For Mg2ZnO3 (P-6m2), the question was at which strain along [1-100] under uniaxial stress its volume per atom would equal 11.416 Å³, within 0.004 Å³. It was answered with MACE-MPA-0 calculations run in MACE 0.3.16. The calculations could be set up only at the following settings: -1.2, 0, +1.2 and +2.4 %.

The starting point was +2.4 %, where the value came out as 11.497 Å³.

The last value was too high. The next setting, +1.2 %, was taken from the side indicated by the fact that stretching a crystal usually gives it more volume, and the run gave 11.468 Å³.

The straight line through the two latest points met the target at about -1.0 %. At -1.2 %, the nearest available setting, the result was 11.415 Å³.

Since this lay within the tolerance, the search was complete.

The table below lists all runs described above, in the order in which they were made.

| strain (%) | volume per atom (Å³) |
|---|---|
| 2.4 | 11.497 |
| 1.2 | 11.468 |
| -1.2 | 11.415 |